Runs with PBEsol in VASP determine the pressure at which C (diamond) has a lattice thermal conductivity at 300 K of 2667.23 W/(m K), within 20.00 W/(m K). Runs are possible at 0, 4, 8, 12 and 16 GPa only.

At 8 GPa, the first calculation gives 2553.31 W/(m K). The value is too low, and a single run gives no direction, so the next run uses 0 GPa. It yields 2350.63 W/(m K). A linear estimate from the last two runs puts the target near 12.5 GPa. The run at 12 GPa, the closest setting available, gives 2655.33 W/(m K). This lies within the tolerance, so the search stops here.